Finding a crystal with a given formation energy among crystals of space group P-3m1

There are 11 crystals of space group P-3m1 to choose from. The aim is a formation energy of -0.782 eV/atom, within 0.100 eV/atom. Candidates are calculated one after the other with MACE-MPA-0 in MACE. The mean nearest-neighbour distance of every candidate is known from earlier calculations. It is shown below.

| candidate | mean nearest-neighbour distance (Å) |
|---|---|
| Al3Co2 | 2.4341 |
| Cu5Pt | 2.5659 |
| CuIr | 2.6151 |
| Al3Rh2Ir | 2.5968 |
| Al3CoIr2 | 2.5423 |
| TaNbC | 2.1959 |
| LaAl2BiO6 | 1.9754 |
| Al3Cu | 2.6623 |
| Li6Br3N | 2.3678 |
| La2LuAl3O9 | 2.0307 |
| CdPb2Te3 | 3.1770 |

Earlier results for crystals of space group P-3m1 show a pattern. Those with a larger mean nearest-neighbour distance mostly have a higher formation energy. This guides our choice among them.

La2LuAl3O9 is the first candidate. It gives a formation energy of -3.396 eV/atom.

This result is too low. A crystal with a larger mean nearest-neighbour distance is tried next. That is Al3Cu, with a mean nearest-neighbour distance of 2.6623 Å. It gives -0.044 eV/atom.

A straight line through the last two results puts the target at a mean nearest-neighbour distance of about 2.5232 Å. Among the remaining candidates, Al3CoIr2 comes nearest, at 2.5423 Å. It gives -0.832 eV/atom.

The value meets the target of -0.782 eV/atom. The search ends with this crystal.